**Which of the crystals that contain cobalt reaches the wanted volume per atom**

Which of 12 crystals that contain cobalt has a volume per atom of 7.720 Å³, within 0.100 Å³? The candidates were calculated one at a time with PBEsol in Quantum ESPRESSO 7.5 to answer this. The following table gives the known mean atomic mass of each candidate.

```
candidate    structure  mean atomic mass (u)
TiAlCoAg          P4mm                  60.4
CoW          CsCl type                 121.4
Mn3Al2Co3N2       Pmmm                  42.4
Fe5CoNi2B8          Pm                  33.9
AlCo4Ge3            R3                  60.1
Co2PtGe        Heusler                  96.4
AlCoCu            P3m1                  49.8
FeCo5             P2/m                  58.4
CoCuRu            P3m1                  74.5
FeCoNi2           R-3m                  58.0
FeCoPt2        Heusler                 126.2
FeCo2Pt         P4/mmm                  92.2
```

The choice of candidates was guided by a trend seen earlier for crystals that contain cobalt: where the mean atomic mass is higher, the volume per atom is mostly larger as well.

The first candidate is TiAlCoAg, whose volume per atom comes out as 14.012 Å³.

Since the result lies above the target, the next candidate has a lower mean atomic mass. It is Fe5CoNi2B8, at 33.9 u, and it gives 7.667 Å³.

This is the crystal that was sought, and the search ends here.